Here the aim was a longitudinal speed of sound of 2.439 km/s, within 0.200 km/s, among 15 crystals of two elements. Each candidate was calculated in turn at the MACE-MPA-0+D3(BJ) level in MACE. Each candidate's mean atomic mass, known in advance, appears in the table below.

```
candidate    structure  mean atomic mass (u)
AlN        zinc blende                  20.5
InN           wurtzite                  64.4
GaAs          wurtzite                  72.3
MgS          rock salt                  28.2
CdS          rock salt                  72.2
CdSe       zinc blende                  95.7
Bi3Sb5             R3m                 154.5
ZnO        zinc blende                  40.7
HfO2          fluorite                  70.2
InSb          wurtzite                 118.3
Sc2Se3            C2/m                  65.4
ZnSe          wurtzite                  72.2
GaSb       zinc blende                  95.7
Lu2O3             R-3c                  79.6
HfO2            Pca2_1                  70.2
```

Among crystals of two elements, a higher mean atomic mass has mostly gone with a lower longitudinal speed of sound in earlier results. The search was guided by this relation.

With InSb as the first candidate, the longitudinal speed of sound is 3.458 km/s. Being too high, the value calls for a higher mean atomic mass. For Bi3Sb5, with 154.5 u, the result is 2.363 km/s. This value for Bi3Sb5, 2.363 km/s, meets the target, completing the search.